The task is to find the pressure at which GaInAsP (P3m1) has a density of 5.094 g/cm³, within 0.010 g/cm³, using GFN1-xTB in tblite. Calculations are available only at the following settings: 0, 1, 2, 3 and 4 GPa.

The run at 0 GPa comes first and gives 4.943 g/cm³.

The result is too low, and because pressure raises the density, the next setting is 2 GPa. It yields 5.089 g/cm³. The result meets the target of 5.094 g/cm³ within the tolerance, so no further run is needed. The search took two runs.